Control of band gap in AlGa4P5 (Imm2) by biaxial strain in the (001) plane

We seek the biaxial strain in the (001) plane for which the calculated band gap of AlGa4P5 (Imm2) equals 1.67 eV within 0.03 eV. All runs use revPBE+D3(BJ) in GPAW. The structures were not relaxed with the method used here but were obtained earlier with PBE. Only the settings -3.6, -2.4, -1.2 and 0 % can be computed.

A first calculation at 0 % gives 1.72 eV. An extreme setting was used first, and the value it produced is above the target. Because no setting lies further out, the search proceeds inward to -1.2 %, which gives 1.59 eV. The target of 1.67 eV falls between the results of two adjacent settings, -1.2 % and 0 %. Both miss the tolerance. The nearer result belongs to 0 % and is 1.72 eV. On a straight line between the two results, the target is reached at about -0.5 %.